Using WC in SIESTA 5.4.2, we work through 8 crystals of space group Imm2, one at a time, in search of a minimum direct gap of 1.318 eV within 0.090 eV.

Previous calculations already determine the volume per atom for every candidate, which the table summarises.

| candidate | volume per atom (Å³) |
|---|---|
| Al2GaAsP2 | 21.452 |
| LaLuAl2O6 | 10.482 |
| HfTi2SnO8 | 11.445 |
| Ga5As3P2 | 22.083 |
| Al5As3P2 | 22.227 |
| ZrTi2SnO8 | 11.537 |
| LaScAl2O6 | 10.283 |
| Al5AsP4 | 21.173 |

Among crystals of space group Imm2, a larger volume per atom mostly goes with a smaller minimum direct gap, according to earlier results. The search uses this to pick the next candidate. Our first calculation, for ZrTi2SnO8, gives a minimum direct gap of 1.638 eV. To bring the result down, we take a crystal with a larger volume per atom, namely Al5AsP4 at 21.173 Å³. Its result is 1.298 eV. With this value within the tolerance, the search has found its crystal after two runs.